The aim is to find a crystal among 12 crystals that contain silicon whose minimum direct gap is 0.93 eV, accurate to 0.20 eV. Candidates are run one at a time with G0W0@PBEsol in VASP. The geometries used here come from an earlier relaxation with PBEsol. The table below gives the mean atomic mass of each candidate, which is already known.

\begin{tabular}{lrr}
\hline
candidate & structure & mean atomic mass (u) \\
\hline
SnSiO4 & Cmmm & 35.13 \\
Si2Ge & Imma & 42.93 \\
ZrSiO4 & Cmmm & 30.55 \\
Hf2SiGeO8 & P-4m2 & 48.81 \\
SiGe3O8 & R-3 & 31.16 \\
Si5Sn3 & P-43m & 62.07 \\
SiGe & Cm & 50.36 \\
TiSiO4 & Cmmm & 23.32 \\
TiPtSi & half-Heusler & 90.34 \\
Si2Ge3Sn & I-4m2 & 65.46 \\
SiGeO4 & Cmmm & 27.45 \\
Si2GeO6 & C2 & 24.98 \\
\hline
\end{tabular}

For crystals that contain silicon, previous results suggest that the minimum direct gap is usually smaller when the mean atomic mass is higher. This steers the search. The first candidate is Si2Ge, and its minimum direct gap comes out as 1.41 eV. This is above the target, so we move to a crystal with a higher mean atomic mass, namely Hf2SiGeO8 (48.81 u), which gives 5.42 eV. For Hf2SiGeO8, the result moves away from the target, which the rule of thumb did not lead us to expect. Other factors besides the mean atomic mass must play a part, so the search goes on. Since the value is too high, a crystal with a higher mean atomic mass comes next. That is Si2Ge3Sn, at 65.46 u, and it yields 0.64 eV. The last two results, taken on a straight line, reach the target at a mean atomic mass of approximately 64.45 u. The candidate closest to this value is Si5Sn3 (62.07 u), for which the result is 0.90 eV. This crystal is the one sought, which ends the search after four runs.